# Setting biaxial strain in the (0001) plane for a target density of states near the Fermi level in TaMoTe4 (P-6m2)

This entry seeks the biaxial strain in the (0001) plane at which TaMoTe4 (P-6m2) has a density of states near the Fermi level of 0.520 states/eV per atom. A deviation of 0.004 states/eV per atom is accepted. The runs use PBE in CP2K 2026.2. Before these calculations, all structures were relaxed with rev-vdW-DF2. Runs are available only at the following settings: -2.4, -1.2, 0, +1.2 and +2.4 %.

Run one is at 0 %. It gives 0.539 states/eV per atom. The target is lower. With one run only, the way to go is unclear. The next run is at +2.4 %. It gives 0.518 states/eV per atom. This lies within the tolerance, and the search ends. Interpolation between the runs puts exactly 0.520 states/eV per atom at about +2.17 %.